This section follows a search for the pressure at which the lattice parameter c of Al2TeSe4 (I4/m) equals 6.352 Å within 0.002 Å, using r2SCAN in VASP 6.6.1. The calculations can only be run at the following settings: 0, 0.5, 1 and 1.5 GPa.

Our first run is at 0 GPa. It gives 6.365 Å.

As pressure usually shortens the lattice parameters, and the present value is too high, the search moves towards 0.5 GPa. With this setting we obtain 6.351 Å.

The result therefore meets the target of 6.352 Å within the tolerance, and we end the search.